Search over biaxial strain in the (001) plane for a target volume per atom of Si2GeC (Pm)

The aim is a volume per atom of 14.38 Å³ for Si2GeC (Pm), within 0.02 Å³, and the biaxial strain in the (001) plane needed for it is determined by calculation (PBEsol, GPAW 26.7.0). The runs are limited to -2.25, -1.5, -0.75 and 0 %, and no other settings can be calculated.

A first run was made at -0.75 %, giving 14.70 Å³. The result so far is too high. Given that stretching a crystal usually gives it more volume, the appropriate next setting is -1.5 %, and the value obtained with it is 14.54 Å³.

A straight line through the last two runs reaches the target at about -2.25 %. The nearest available setting, -2.25 %, was run next and gave 14.38 Å³. The result lies within the tolerance of the target, and no further runs are made. In total, three runs were required.